**Finding the strain along [001] under uniaxial stress at which WMo5C6 (Amm2) reaches a target mean nearest-neighbour distance**

The question is at which strain along [001] under uniaxial stress the mean nearest-neighbour distance of WMo5C6 (Amm2) reaches 2.1809 Å, within 0.0004 Å. This can be answered with calculations using MACE-MPA-0 in MACE. Of all the settings one might want, only -1.5, -1, -0.5 and 0 % can actually be computed.

A first run at 0 % comes out at 2.1889 Å. Here it helps to recall that stretching a crystal usually moves its atoms apart. The value is currently too high, so the next run uses -1 % and gives 2.1845 Å. The linear estimate from the last two runs is about -1.82 %. The nearest setting I can use is -1.5 %, and it gives 2.1809 Å. That is within tolerance of the target, so the search stops here.